# Locating a prescribed surface energy within a set of films that contain platinum

The question is which of 11 films that contain platinum has a surface energy of 2.52 J/m², to within 0.05 J/m². Candidates are calculated one after the other with MEAM in LAMMPS. The mean nearest-neighbour distance of every candidate is known from earlier calculations. The following table collects these values.

| candidate | crystal structure | film | mean nearest-neighbour distance (Å) |
|---|---|---|---|
| CoPt3(111) | Cu3Au type | 4.4 Å | 2.6022 |
| CoPt(001) | P2/m | 12.9 Å | 2.6014 |
| Cu6Pt(100) | C2/m | 12.9 Å | 2.5085 |
| VPt2(001) | Immm | 4.2 Å | 2.6588 |
| TiPt(100) | Pmma | 13.7 Å | 2.7689 |
| Cu4Pt(10-11) | R-3m | 9.1 Å | 2.5103 |
| Cu3Pt(311) | Cu3Au type | 5.5 Å | 2.5207 |
| AlPt(110) | CsCl type | 10.9 Å | 2.6209 |
| NiPt(110) | P4/mmm | 5.7 Å | 2.5865 |
| TiPt8(001) | I4/mmm | 7.9 Å | 2.7252 |
| Cu5Pt(001) | P2/m | 12.5 Å | 2.5474 |

Earlier work on films that contain platinum links the mean nearest-neighbour distance to the surface energy. Where the mean nearest-neighbour distance is larger, the surface energy is mostly higher as well. This guides the selection.

Cu6Pt(100) is calculated first. The result is 1.27 J/m². Since the result is too low, a candidate with a larger mean nearest-neighbour distance is chosen. TiPt8(001) has a mean nearest-neighbour distance of 2.7252 Å and gives 2.52 J/m². This crystal meets the target of 2.52 J/m² within the tolerance. Two runs were needed in total.